Finding the right electron affinity among films with (100) faces

To find which of 11 films with (100) faces has an electron affinity of 3.321 eV within 0.080 eV, we run PBEsol calculations in VASP 6.6.1, one candidate at a time. Earlier calculations give the band gap of each candidate, as listed below.

```
candidate         crystal structure                    film  band gap (eV)
ThHfAg2P2O2(100)                  –  8 Å, Hf at the surface           0.23
Si3Sn(100)                     Pmma         5.9 Å, H-capped           1.17
Al2GaInN4(100)                  I-4                  11.4 Å           0.35
La2AlGaO6(100)                 I4/m                   5.4 Å           3.31
Mg3H2Cl4(100)                I4/mmm                  10.9 Å           4.11
ZrO2(100)                  P4_2/nmc                   7.2 Å           3.41
LaCuSO(100)                  P4/nmm                   7.9 Å           1.59
Hg5TeSe4(100)                 I-4m2                   4.4 Å           0.98
Al3In2AsP4(100)                Imm2                   8.0 Å           1.31
Al3SbAs2(100)                  Imm2                   4.1 Å           1.70
PbO2(100)                      Pbcn                   5.1 Å           0.52
```

Looking at earlier results for films with (100) faces, a larger band gap usually comes with a smaller electron affinity. The search makes use of this.

The first candidate is ThHfAg2P2O2(100), with an electron affinity of 3.778 eV. With the result above the target, we try PbO2(100), whose band gap of 0.52 eV is larger. Its result is 6.940 eV. Here the trend fails: PbO2(100) lands further from the target, so factors other than the band gap must play a part. The search goes on. With the result above the target, we try Mg3H2Cl4(100), whose band gap of 4.11 eV is larger. Its result is 3.267 eV. The result of 3.267 eV for Mg3H2Cl4(100) is close enough to 3.321 eV, so we stop here after three runs.